Using PBEsol in the unnamed plane-wave code, we look for the pressure at which the mean nearest-neighbour distance of MoC (WC type) equals 2.145 Å to within 0.002 Å. Keep in mind that calculations are available only at 0, 5, 10, 15 and 20 GPa, so the answer has to be one of these settings.

A first run at 0 GPa gives 2.180 Å. So far the result is too high. Recall that pressure usually brings the atoms closer together. Following that, we try 10 GPa next and obtain 2.162 Å. The linear estimate through the last two runs is about 19.4 GPa. At 20 GPa, the nearest setting available, the result is 2.146 Å. This is within the tolerance, so the search stops here.

For reference, here are all the runs in the order they were carried out.

```
pressure (GPa),mean nearest-neighbour distance (Å)
0,2.180
10,2.162
20,2.146
```